Among 10 crystals that contain barium, we look for an effective hole mass of 0.334 mₑ, within 0.060 mₑ. Calculations with PBEsol in Quantum ESPRESSO 7.5 handle one candidate at a time.

Earlier calculations already give the minimum direct gap of each candidate. The table below lists them.

| candidate | minimum direct gap (eV) |
|---|---|
| BaSrZrTiO6 (Pmmm) | 2.4 |
| BaZrAl2O6 (I-42m) | 3.0 |
| BaScBO3F2 (P-62c) | 5.4 |
| BaSe3 (P-42_1m) | 1.0 |
| Ba2TaBiO6 (Fm-3m) | 2.6 |
| BaH2 (Pnma) | 3.2 |
| BaHf2PbO6 (Pm) | 3.9 |
| BaCdAsF (P4/nmm) | 0.9 |
| BaAlGaO3F2 (P-62c) | 4.1 |
| Ba2ScNbO6 (Amm2) | 1.5 |

In earlier results for crystals that contain barium, those with a larger minimum direct gap mostly had a larger effective hole mass. This rule shapes which candidate comes next.

The first candidate is Ba2ScNbO6. Its effective hole mass comes out at 1.628 mₑ. This is above the target. A candidate with a smaller minimum direct gap should help, and BaCdAsF has one, at 0.9 eV. Its result is 0.346 mₑ. The result falls within the tolerance. This is the crystal the search set out to find.